We want to find the thickness of a film with (111) faces at which Ba2Si (antifluorite) attains an electron affinity of 1.873 eV, to within 0.008 eV. This is done with a series of calculations using PBEsol in ABINIT. The structures used here were not relaxed with the same method but had been relaxed beforehand with r2SCAN. The calculations, however, can only be carried out at 4.6, 9.3, 13.9 and 18.5 Å, and at no other settings.

Starting at 4.6 Å, we obtain 1.977 eV. An extreme setting was used for the first run, and the value it produced is too high. This leaves settings on one side only, and the natural next step is 9.3 Å. That run gives 1.873 eV. This meets the target of 1.873 eV within the tolerance, and so the search is finished.